# Finding the pressure that gives Mn2AlB2 (Cmmm) a chosen lattice parameter a

For Mn2AlB2 (Cmmm), the lattice parameter a should reach 2.848 Å, within 0.001 Å. The pressure needed is found with PBEsol in VASP. Calculations are available only at 0, 2.5, 5 and 7.5 GPa.

A first run at 0 GPa yields 2.872 Å. So far the result is too high, and pressure usually shortens the lattice parameters. The search therefore continues with 2.5 GPa, giving 2.864 Å. A straight line through the last two runs reaches the target at about 7.5 GPa. The nearest available setting, 7.5 GPa, gives 2.848 Å. That is close enough to 2.848 Å. The search needed three runs in all.

The complete set of runs, in chronological order, is given in the table.

```
pressure (GPa)  a (Å)
0               2.872
2.5             2.864
7.5             2.848
```